**A crystal with the wanted density among crystals of space group R3m**

Among 10 crystals of space group R3m, I looked for one with a density of 5.5 g/cm³, within 0.1 g/cm³, calculating one at a time with PBEsol in Quantum ESPRESSO 7.5.

Each candidate's mean atomic mass was known in advance:

```json
[
  {"candidate": "GaCuO2", "mean atomic mass (u)": 41},
  {"candidate": "ZnHg4Te4Se", "mean atomic mass (u)": 146},
  {"candidate": "Ga4Sb3As", "mean atomic mass (u)": 90},
  {"candidate": "Ga4CdAs4S", "mean atomic mass (u)": 72},
  {"candidate": "ZnIrAs2", "mean atomic mass (u)": 102},
  {"candidate": "Si3Pb2C5", "mean atomic mass (u)": 56},
  {"candidate": "AlGaB2N4", "mean atomic mass (u)": 22},
  {"candidate": "HfTi4CN4", "mean atomic mass (u)": 44},
  {"candidate": "Ti6VC2N5", "mean atomic mass (u)": 31},
  {"candidate": "GaTlP2", "mean atomic mass (u)": 84}
]
```

For crystals of space group R3m, previous results suggest that the mean atomic mass and the density mostly rise together. Candidates with a higher mean atomic mass should therefore have a higher density, and I chose on that basis.

The first candidate was Si3Pb2C5, and its density came out as 7.0 g/cm³. The value was above the target. Going to a lower mean atomic mass meant AlGaB2N4, at 22 u, which gave 4.3 g/cm³. A linear estimate from the last two results gives a mean atomic mass of about 37 u. The nearest candidate still left was GaCuO2 (41 u), which gave 5.8 g/cm³. The last two results, joined by a straight line, point to a mean atomic mass of about 37 u. Among those left, Ti6VC2N5 is closest with 31 u. Its result was 5.5 g/cm³. That matches the target of 5.5 g/cm³, so the search among the crystals ended here after four runs.